# Which thickness of a film with (10-10) faces yields the wanted surface energy in Zr2AlN (P6_3/mmc)

At what thickness of a film with (10-10) faces does the surface energy of Zr2AlN (P6_3/mmc) reach 2.149 J/m², within 0.007 J/m²? Calculations with PET-OMAD-S in UPET 0.3.1 answer this. The available settings are 5.6, 8.4, 11.2 and 14 Å. No others can be computed.

Start at 8.4 Å. This gives 2.082 J/m². That is too low. One run does not show which way to go, so we try 5.6 Å. This gives 1.971 J/m². The direction was wrong. We turn to 11.2 Å, on the other side, which gives 2.149 J/m². This is within the tolerance. The search ends.